The density of states near the Fermi level of crystals of space group P6/mmm and the choice of a candidate

Here the task is to find, among 11 crystals of space group P6/mmm, a crystal with a density of states near the Fermi level of 0.24 states/eV per atom, within 0.03 states/eV per atom. The density of states near the Fermi level is calculated in the unnamed code with r2SCAN+rVV10, candidate by candidate.

The search can draw on the mean atomic mass of each candidate, already known and given in the table below.

```
candidate  mean atomic mass (u)
Ti                        47.87
LaIr3Ge2                 143.47
NiC6                      18.68
CaPd5                     95.36
AgC6                      25.71
LaIr3Si2                 128.62
YZn3C2                    51.51
LaIr3Pb2                 188.33
CuC6                      19.37
MgB2                      15.31
LaPd5                    111.83
```

Since earlier results for crystals of space group P6/mmm mostly pair a higher mean atomic mass with a higher density of states near the Fermi level, the candidates are chosen accordingly. The calculation for the first candidate, Ti, yields 0.83 states/eV per atom. Too high a result calls for a lower mean atomic mass. The choice falls on MgB2, whose mean atomic mass is 15.31 u, and it gives 0.22 states/eV per atom. This crystal is therefore the one sought, and the search ends.